The task is to find, among 13 crystals with the Heusler structure, a crystal with a lattice parameter a of 5.497 Å, within 0.040 Å. We calculate the lattice parameter a for one candidate after another, with LDA in Quantum ESPRESSO 7.5.

The table below lists the mean atomic mass of each candidate, which is already known.

\begin{tabular}{lr}
\hline
candidate & mean atomic mass (u) \\
\hline
Li2CdPb & 83.4 \\
Mg2AgAu & 88.4 \\
LiGa2Pt & 85.4 \\
ScGaPd2 & 81.9 \\
FeCo2Si & 50.4 \\
CrCo2Si & 49.5 \\
TiNbRu2 & 85.7 \\
ScAlCu2 & 49.8 \\
LiCu2Ge & 51.7 \\
InAuPd2 & 131.2 \\
TiAlMo2 & 66.7 \\
CdAg2Pb & 133.8 \\
TiMnCo2 & 55.2 \\
\hline
\end{tabular}

The choice is guided by what earlier results show for crystals with the Heusler structure. Within this group, a higher mean atomic mass mostly comes with a larger lattice parameter a. The first candidate is CdAg2Pb, and its lattice parameter a comes out as 6.823 Å. That lies above the target, so we look for a lower mean atomic mass. The choice is CrCo2Si, whose mean atomic mass is 49.5 u, and the result is 5.515 Å. With 5.515 Å, CrCo2Si meets the target of 5.497 Å. In total, two runs were needed.